**Determination of the strain along [110] under uniaxial stress at which HfO2 (P4_2/mnm) attains a target band gap**

The aim was to find the strain along [110] under uniaxial stress for which the band gap of HfO2 (P4_2/mnm) equals 3.793 eV to within 0.007 eV. To this end, PBEsol calculations were run with VASP 6.6.1. Only the settings 0, +1, +2 and +3 % can be used for the runs.

A first calculation was made at +3 %, yielding 3.772 eV. A value below the target was obtained in the first run, which used a setting at one end of the range. The search is therefore continued on the one remaining side, with +1 %. The result is 3.847 eV. According to a straight line through the last two runs, the target lies at about +2.4 %. The closest setting available, +2 %, gave 3.808 eV. The search is ended without a suitable setting. For the neighbouring settings +2 % and +3 %, results on either side of 3.793 eV were obtained, and neither lies within the tolerance. The nearest result, 3.808 eV, was given by +2 %. Linear interpolation between the two places the target at about +2.4 %.

The runs are summarized below in chronological order.

| strain (%) | band gap (eV) |
|---|---|
| 3 | 3.772 |
| 1 | 3.847 |
| 2 | 3.808 |